W3MoO12 (Pmmm): matching a target density by varying the biaxial strain in the (010) plane

We searched for the biaxial strain in the (010) plane that gave W3MoO12 (Pmmm) a density of 6.27 g/cm³, within 0.01 g/cm³. The calculations used PBEsol in VASP. The available settings were -1.6, -0.8, 0, +0.8 and +1.6 %. No others could be used.

The search began at 0 %, which gave 6.33 g/cm³.

So far the result was too high. It is known that stretching a crystal usually lowers its density. That pointed to +1.6 % as the next setting. The run gave 6.21 g/cm³.

A straight line through the last two runs reached the target at about +0.80 %. The nearest available setting was +0.8 %. It gave 6.27 g/cm³.

The result was close enough to the target of 6.27 g/cm³. The search ended after three runs.